Picking a crystal with a set Young's modulus from crystals of space group R3m

Which of 11 crystals of space group R3m has a Young's modulus of 273.72 GPa, within 9.00 GPa? The Young's modulus is calculated for one candidate at a time, with MACE-MPA-0 in MACE. For each candidate, the volume per atom is already available from earlier calculations.

| candidate | volume per atom (Å³) |
|---|---|
| ZrHfCO | 12.463 |
| Ta2NbCo9 | 12.188 |
| MgSnN2 | 14.618 |
| Al5B2As5P2 | 19.932 |
| Ga2B2Sb3P | 21.457 |
| Fe2Co2Ni | 11.450 |
| Zn3Cd2Se4S | 25.475 |
| Li4CdAu2Sn | 17.434 |
| TaNb2VC4 | 10.813 |
| Al5As4P | 22.803 |
| Al5As2P2N | 19.573 |

Earlier results for crystals of space group R3m show that those with a larger volume per atom mostly have a lower Young's modulus. This guides the choice of candidates.

1. Calculating Al5As2P2N first gives a Young's modulus of 60.93 GPa.
2. To bring the value up, the search moves to a smaller volume per atom. With 10.813 Å³, TaNb2VC4 is chosen, and it gives 468.74 GPa.
3. A linear estimate from the last two results places the target near a volume per atom of 15.002 Å³. The closest remaining candidate is MgSnN2 (14.618 Å³), which yields 148.19 GPa.
4. Next comes ZrHfCO, whose volume per atom of 12.463 Å³ is closest to the linear estimate of 13.128 Å³. Its result is 269.63 GPa.

This is the crystal that was sought, and no further candidates need to be checked.